The question is which of 10 crystals of space group R-3m has a transverse speed of sound of 1.2 km/s, to within 0.2 km/s. The transverse speed of sound is calculated for one candidate at a time with UPET at the PET-OMat-S level. Previous calculations provide the volume per atom for all of the candidates. These values are given below.

```
candidate   volume per atom (Å³)
ZrSi3Ge2N8                10.002
ScNbC2                    11.893
AlInAu2O4                 13.303
YSc6N7                    11.974
SrZrN2                    14.744
Pb2Se3S                   29.205
ZnPbS2                    21.423
Ti2NiRuSi2                15.536
LaCo2Si                   17.437
Ga2AsP                    18.369
```

Which candidate to try is decided with reference to crystals of space group R-3m, for which earlier work shows that a larger volume per atom is mostly accompanied by a lower transverse speed of sound.

The first candidate is ZrSi3Ge2N8, whose transverse speed of sound comes out at 5.6 km/s. This is too high, so a crystal with a larger volume per atom is taken next: Pb2Se3S, whose volume per atom is 29.205 Å³. It gives 1.4 km/s. This is the crystal that was sought, and the search ends after two runs.